Calculations with PBEsol in GPAW are used to track down the pressure at which the minimum direct gap of TiCoAs (half-Heusler) comes to 2.150 eV, allowing a margin of 0.006 eV. Runs are available at 0, 2.5, 5 and 10 GPa and at no other settings.

The search begins at 0 GPa, where the result is 2.105 eV.

The search began at the edge of the range, where the result turned out too low. That narrowed the options to settings on one side only, and the following run, with 5 GPa, gives 2.168 eV.

Fitting a straight line to the last two points puts the target near 3.6 GPa. At 2.5 GPa, the nearest setting available, the result is 2.140 eV.

The search closes without a match. The target of 2.150 eV lies between the results for 2.5 GPa and 5 GPa, two adjacent settings, but both miss by more than the tolerance allows. Of the pair, 2.5 GPa comes nearest with 2.140 eV. Interpolating linearly between them puts the target at about 3.4 GPa.